Searching over the biaxial strain in the (11-20) plane for a wanted band gap of MgCdSeS (P3m1)

We vary the biaxial strain in the (11-20) plane for MgCdSeS (P3m1). The goal is a band gap of 2.55 eV, within 0.01 eV. The calculations use B3LYP in VASP. These calculations start from structures relaxed with PBE. Settings in between cannot be run. The allowed settings are 0, +0.5, +1 and +1.5 %.

The first run is at 0 %. It gives 2.60 eV. The first run used the setting at one end of the range, and its result was too high. Only settings on one side of it are left. The next run uses +0.5 %. It gives 2.55 eV. The result agrees with 2.55 eV within the tolerance. The search ends after two runs.